Which of 16 crystals of space group P3m1 had a mean nearest-neighbour distance of 1.8789 Å, within 0.0300 Å? We calculated one candidate after another with PET-OMat-S in UPET 0.3.1. The table gives the mean atomic mass of each candidate, known in advance.

| candidate | mean atomic mass (u) |
|---|---|
| AgAuPdSn | 132 |
| AlGaFeF9 | 27 |
| Ti2Sn2Pb3C3 | 99 |
| Mg5HgTe4Se2 | 83 |
| ZnCd5Te4Se2 | 108 |
| TaMoCN | 76 |
| Sr3SiSe | 74 |
| TiSi5C6 | 22 |
| GaCuSe2 | 73 |
| B8Sb3As4N | 48 |
| TiNbCN | 42 |
| Si5Ge2Sn | 51 |
| Al4Ga2As5P | 54 |
| FeNi2Ir3 | 125 |
| Al3GaIn2N6 | 39 |
| Zn5CdO6 | 45 |

Among crystals of space group P3m1, earlier results had shown that the mean nearest-neighbour distance was mostly larger where the mean atomic mass was higher. We used this to pick candidates.

For the first candidate, Sr3SiSe, the mean nearest-neighbour distance came out as 3.1203 Å. This was too high, so the next candidate had a lower mean atomic mass: TiSi5C6, at 22 u. It gave 1.9067 Å. That matched the target of 1.8789 Å, so the search stopped after two runs.